BaGaGeH (P3m1): finding the biaxial strain in the (11-20) plane that gives the wanted mean nearest-neighbour distance

At what biaxial strain in the (11-20) plane does the mean nearest-neighbour distance of BaGaGeH (P3m1) reach 2.1848 Å, within 0.0010 Å? We answer this with PET-OMat-S calculations in UPET. Keep the available settings in mind. They are 0, +1.5, +3 and +4.5 %, and nothing in between.

Our first setting is 0 %. It gives 2.1752 Å.
With the value too low, we look to what we know: stretching a crystal usually moves its atoms apart. This points to +3 %, which gives 2.1890 Å.
Using a straight line through the last two runs, we expect the target near +2.1 %. The closest setting is +1.5 %, and it gives 2.1823 Å.
So no setting hits the target. The target, 2.1848 Å, falls between the results for +1.5 % and +3 %, two neighbouring settings, but both miss by more than the tolerance. The best we have is +1.5 %, which gives 2.1823 Å. A straight line between the two results would reach the target near +2.1 %.